To determine at which pressure the lattice parameter a of GeSn4Te3S2 (I4mm) comes to 4.2555 Å (within 0.0020 Å), we performed a series of PBEsol calculations with VASP. Runs can be carried out only at 0, 0.5, 1 and 1.5 GPa, with no intermediate settings.

The first run, at 0 GPa, gives 4.2687 Å. With the current value too high, the choice of the next setting follows from the fact that pressure usually shortens the lattice parameters. Accordingly, 1 GPa is calculated next and yields 4.2412 Å.

From a straight line through the last two points, the target should lie at roughly 0.48 GPa. The run at 0.5 GPa, the nearest setting available, yields 4.2545 Å. Since this is within the tolerance, the search is complete after three runs.

For completeness, every run discussed in this section is collected in the following table in chronological order.

```
pressure (GPa)	a (Å)
0	4.2687
1	4.2412
0.5	4.2545
```